The question here is at which share of K replaced by Na the median optical transition energy of KHS (Pmc2_1) reaches 11.41 eV, within 0.04 eV. We answer it with PBEsol (shifted to the G0W0@HSE06 gap) calculations in VASP. The settings we can run are 0, 25, 75 and 100 %, and those are the only ones available to us.

A first run at 75 % gives 10.62 eV. That is too low, and from one run we can't tell which way to go. So we try 0 % as well, which gives 11.42 eV. That is within the tolerance of the target, so the search ends here. If we interpolate between the runs, we would hit exactly 11.41 eV at about 0.9 %.